# Selecting by minimum direct gap from a set of crystals that contain calcium

The task is to find, among 16 crystals that contain calcium, one whose minimum direct gap is 1.53 eV to within 0.10 eV. Each candidate is calculated in turn with LDA in CP2K 2026.2.

From earlier calculations we already know the volume per atom of every candidate. These values are collected in the following table.

```
candidate                  volume per atom (Å³)
CaCdC2O6 (R-3)                            11.46
CaClF (P4/nmm)                            16.06
CaTi2PbO6 (P4mm)                          11.61
Ca2BiCl (P3m1)                            32.80
Ca2AsI (R-3m)                             28.92
Ca3ZnO4 (Pm-3m)                           12.32
CaTiO3 (cubic perovskite)                 11.05
Ca3MgC4N8 (R-3m)                          12.98
CaInAsO (P6_3mc)                          20.35
CaO (rock salt)                           13.24
CaZrI2O2 (P4mm)                           21.21
Ca2BrN (R-3m)                             19.29
Ca2SO (P-4m2)                             16.82
CaGeO3 (R-3)                              11.26
Ca3AsBr3 (Pm-3m)                          27.87
CaTiSiO5 (C2/c)                           11.11
```

Among crystals that contain calcium, a larger volume per atom mostly goes with a smaller minimum direct gap, according to earlier results. This helps us choose the next candidate.

1. The first candidate is CaZrI2O2, and its minimum direct gap comes out as 2.18 eV.
2. Too high. We therefore choose Ca3AsBr3, whose volume per atom is larger (27.87 Å³), and find 1.50 eV.

Since this crystal meets the target, the search is finished after two runs.